**Finding the biaxial strain in the (100) plane that gives ZrHfSe4 (C2/m) a chosen volume per atom**

Sought: the biaxial strain in the (100) plane at which ZrHfSe4 (C2/m) has a volume per atom of 25.821 Å³, within 0.030 Å³. Calculations with rev-vdW-DF2 in CP2K. Only the settings 0, +0.5, +1 and +1.5 % are available for runs.

At 0 %: 25.450 Å³. As stretching a crystal usually gives it more volume, a value that is too low points to +1 %. That run gives 25.841 Å³. The search is complete after two runs, as this result lies within tolerance. Exactly 25.821 Å³ lies at about +0.949 %, interpolated between runs.